Which biaxial strain in the (001) plane yields a density of states near the Fermi level of 0.506 states/eV per atom (within 0.005 states/eV per atom) for ThGe2 (I4_1/amd)? We answer with PBEsol calculations in the unnamed plane-wave code. Runs are possible at -2.25, -1.5, -0.75 and 0 %, and at no other setting.

The first run, at 0 %, gives 0.578 states/eV per atom. The run at the extreme setting returns a value above the target. This leaves settings on one side only, and the next candidate there is -0.75 %. It yields 0.543 states/eV per atom. Through the last two results, a straight line hits the target near -1.54 %. At -1.5 %, the nearest setting we can use, we get 0.503 states/eV per atom. With this run the target 0.506 states/eV per atom is met within the tolerance. The search is complete after three runs.